### Biaxial strain in the (001) plane as a control on the volume per atom of SrTiO3 (cubic perovskite)

Goal: a volume per atom of 12.05 Å³ for SrTiO3 (cubic perovskite), within 0.03 Å³, by choice of biaxial strain in the (001) plane. The runs are done with PBE in ABINIT 10.8.3. The choice of settings is limited to -1.6, -0.8, 0, +0.8 and +1.6 %.

At 0 %, the first calculation yields 12.17 Å³.

It is known that stretching a crystal usually gives it more volume. The value so far is too high, so the next run uses -0.8 %, with a result of 12.04 Å³. This meets the target of 12.05 Å³ within the tolerance, and the search stops.